## A search among crystals that contain nitrogen for a crystal with a given shear modulus

This protocol describes a search through 10 crystals that contain nitrogen for a shear modulus of 51 GPa, within 5 GPa. The candidates are calculated one by one with MACE at the MACE-MPA-0 level.

The table below lists the formation energy of each candidate, known from earlier calculations.

| candidate | structure | formation energy (eV/atom) |
|---|---|---|
| YSc2N3 | P-3m1 | -1.8416 |
| Sc3In2N5 | R3m | -0.9594 |
| ZrRuN | Pmn2_1 | -0.6436 |
| VBeN2 | P6_3/mmc | -0.7249 |
| Al4GaInN6 | Cm | -1.0261 |
| Zr2Hf4C3N3 | Cm | -1.4428 |
| In5As2P2N | R3m | -0.0732 |
| Ge4SN4O | Cm | -0.3498 |
| HfSiGeN4 | Pm | -0.8478 |
| InB3N4 | P-43m | -0.1450 |

To guide the choice, we rely on a trend seen in earlier results for crystals that contain nitrogen: where the formation energy is higher, the shear modulus is mostly lower.

Run 1: Zr2Hf4C3N3, which gives 178 GPa.

That is too high, so a crystal with a higher formation energy is next: In5As2P2N, with a formation energy of -0.0732 eV/atom. It gives 24 GPa.

Joining the two latest results by a straight line, we expect the target near a formation energy of -0.3133 eV/atom. We take Ge4SN4O, whose formation energy of -0.3498 eV/atom is nearest, and obtain 45 GPa.

The result is below the target. We therefore choose a candidate with a lower formation energy, namely ZrRuN (-0.6436 eV/atom), and obtain 48 GPa.

This value matches the target of 51 GPa, so the crystal is the one sought, and we stop here.